Among 11 crystals that contain calcium, a formation energy of -0.80 eV/atom (tolerance 0.09 eV/atom) is sought. Each candidate is calculated in turn with PBE using VASP. Earlier calculations give the mean nearest-neighbour distance of each candidate:

```
candidate             structure  mean nearest-neighbour distance (Å)
BaCaRu2O6                  Amm2                               2.1055
Ca3ZnO4                   P-6m2                               2.2229
SrCaZrTiO6                  I-4                               2.1022
CaAgAs                 P6_3/mmc                               2.8146
Ca4Cd4AsP3Cl4             P-6m2                               2.6786
CaZn2CdO4                  Amm2                               2.0579
CaZn5O6                   P-4m2                               2.0316
BaCaAl8                    Cmmm                               2.8097
Rb5Ca2As3                I4/mmm                               3.4183
CaSiO3         cubic perovskite                               1.9538
SrCaRu2O6                P4/mmm                               2.1340
```

For crystals that contain calcium, previous results link a larger mean nearest-neighbour distance to a higher formation energy in most cases, which informs the next choice. Starting with CaZn5O6 gives a formation energy of -1.64 eV/atom. Since the value is below the target, a candidate with a larger mean nearest-neighbour distance follows: Ca4Cd4AsP3Cl4, at 2.6786 Å. Result: -1.05 eV/atom. The straight line through the last two results reaches the target at a mean nearest-neighbour distance of about 2.9528 Å, and CaAgAs (2.8146 Å) is closest among those left. It gives -0.75 eV/atom. This is the crystal sought, and the search ends.